Selection of crystals of space group R-3m that contain germanium by density of states near the Fermi level

For 8 crystals of space group R-3m that contain germanium, the density of states near the Fermi level is calculated successively with PBE in the unnamed code until one is found with a value of 0.691 states/eV per atom, within 0.010 states/eV per atom.

For each candidate the mean nearest-neighbour distance is known from prior calculations, as set out below.

| candidate | mean nearest-neighbour distance (Å) |
|---|---|
| Mn2Ni4HgGe | 2.47 |
| In2Pd3Ge | 2.66 |
| Ga3Ge2 | 2.99 |
| Pd3GeSn2 | 2.69 |
| Ca2Pd3Ge | 2.77 |
| Mn2HgIr4Ge | 2.58 |
| Pd3GePb2 | 2.75 |
| GeSn | 2.66 |

For crystals of space group R-3m that contain germanium, the density of states near the Fermi level has been found in most cases to decrease as the mean nearest-neighbour distance increases, which informs the selection of the next candidate. Starting with Pd3GeSn2, the calculated density of states near the Fermi level amounts to 0.407 states/eV per atom. As the result is too low, Mn2Ni4HgGe is chosen next, its mean nearest-neighbour distance of 2.47 Å being smaller. It produces 0.688 states/eV per atom. Accordingly, this is the crystal sought, and no further candidates need to be examined.